The task is to find the strain along [010] under uniaxial stress at which SrCuO2 (Cmcm) has a mean nearest-neighbour distance of 2.105 Å, give or take 0.001 Å. We use r2SCAN in the unnamed code and try one setting after another. Only -2, -1, 0, +1 and +2 % are available as settings for the runs, and any answer must be chosen from among them.

A first run at 0 % gives us 2.102 Å. Since the result so far is too low and since stretching a crystal usually moves its atoms apart, the sensible next step is +1 %. Running it gives 2.105 Å. This is close enough to 2.105 Å to count as a match, so no further runs are needed. In total we made two runs.